I want to find, among 10 crystals of space group I-43d, one with a formation energy of −0.30 eV/atom, within 0.05 eV/atom. I compute the candidates one after another with PET-OMat-S in UPET.

For every candidate I already have the mean atomic mass:

| candidate | mean atomic mass (u) |
|---|---|
| Si3As4 | 54.85 |
| La4As3 | 111.49 |
| Sr4Sn3 | 100.94 |
| La4Sb3 | 131.56 |
| Y2C3 | 42.77 |
| La4Pb3 | 168.18 |
| Lu2C3 | 77.19 |
| Hf3As4 | 119.31 |
| Si3P4 | 29.74 |
| Sr4P3 | 63.34 |

Guide for the search: among crystals of space group I-43d, earlier results show that a higher mean atomic mass mostly comes with a lower formation energy. I start with Si3As4. Its formation energy comes out as 0.14 eV/atom. The last value is too high. I continue with Sr4Sn3, whose mean atomic mass of 100.94 u is higher, and get −0.51 eV/atom. A straight line through the last two results puts the target at a mean atomic mass of about 86.05 u. Among the remaining candidates, Lu2C3 comes nearest (77.19 u). It gives −0.32 eV/atom. That matches the target of −0.30 eV/atom within the tolerance, and I stop after three runs.